Finding the pressure at which Te (P3_121) reaches a target lattice parameter c

We wanted to find the pressure at which the lattice parameter c of Te (P3_121) came to 5.9586 Å, within 0.0006 Å, and answered this with PBE+D3(BJ) calculations in Quantum ESPRESSO 7.5. Runs could be carried out only at 0, 1.5, 3, 4.5 and 6 GPa, so the search was restricted to these settings.

Starting at 0 GPa, we found 5.9677 Å. At this stage the value was too high. It is known that pressure usually shortens the lattice parameters. The search therefore continued with 1.5 GPa, and the result was 5.9651 Å. Moving the right way but not far enough, we took a further step to 4.5 GPa. It gave 5.9584 Å. The value was within the tolerance of the target, which ended the search. By interpolation, the setting for exactly 5.9586 Å was about 4.41 GPa.